# Target density for Al5Sb4As (Cm) through adjustment of the share of Sb replaced by P

We want to find the share of Sb replaced by P at which Al5Sb4As (Cm) has a density of 4.2 g/cm³, give or take 0.1 g/cm³. The runs use PBEsol in VASP. For this question the available settings are 0, 37.5, 62.5, 75 and 100 %. Intermediate values cannot be run.

The first run, at 37.5 %, gives 3.7 g/cm³. Since the result is too low and the direction is not yet known, a second run follows at 75 %, giving 3.1 g/cm³. Following a straight line through the last two runs leads to roughly 6 %. The closest available setting, 0 %, yields 4.1 g/cm³. That is close enough to the target of 4.2 g/cm³, and the search stops after three runs.